Target bulk modulus for AlRu (CsCl type): a search over the pressure

To find the pressure for which the bulk modulus of AlRu (CsCl type) is 233.1 GPa (within 3.0 GPa), I ran a series of PET-OMAD-S calculations in UPET. Only 0, 3, 6 and 12 GPa can be used as settings.

Starting at 0 GPa, I obtain 204.7 GPa. The value from the first run, taken at an end of the range, was too low. The settings left to try all lie on the same side of it. Of these, 3 GPa is next, with a result of 217.8 GPa.

Drawing a straight line through the two most recent results puts the target at roughly 6.5 GPa. The nearest setting I can use is 6 GPa. It gives 231.1 GPa. That is close enough to the target of 233.1 GPa, and no further runs were needed.